### LiCdH2 (P4/mmm) and its lattice parameter c: a scan of pressure

This entry records a search for the pressure that brings the lattice parameter c of LiCdH2 (P4/mmm) to 2.873 Å, with a tolerance of 0.010 Å. Each run uses PBEsol in Quantum ESPRESSO. The settings open to calculation are limited to 0, 2.5, 5 and 10 GPa.

Starting at 10 GPa, the result is 2.796 Å. At this stage the result is too low. It is known that pressure usually shortens the lattice parameters, so the search moved to 2.5 GPa, which gave 2.921 Å. On a linear estimate from the two latest runs, the target lies near 5.4 GPa. The nearest setting is 5 GPa, giving 2.871 Å. The result is within the tolerance, and no further runs are needed.